Calculations with HSE03 in VASP are made one candidate at a time to find which of 13 single layers has an ionisation energy of 8.8 eV, within 0.1 eV. The calculations used structures previously relaxed with PBE+D3(BJ).

Earlier calculations give the following values of band gap for the candidates.

```
candidate	band gap (eV)
InSe	2.30
CdCl2	5.14
Sb2Se3	1.17
SnSe2	1.23
ZrHfSe4	0.92
Hf2TiSnS8	1.29
Sb2Te3	1.06
WS2	2.26
WSe2	2.04
SnS2	2.21
Bi2Te3	1.38
InTe	2.13
InS	2.62
```

Earlier results for single layers show that a larger band gap mostly comes with a higher ionisation energy. This trend guides the choice of candidates. For Hf2TiSnS8, the first candidate, the ionisation energy comes out as 6.8 eV. The result is too low. The next candidate, InS, has a larger band gap (2.62 eV) and gives 6.8 eV. Too low. Moving to a larger band gap, the next candidate is CdCl2 (5.14 eV), with a result of 8.8 eV. The result agrees with the target of 8.8 eV within the tolerance. The search ends with this crystal.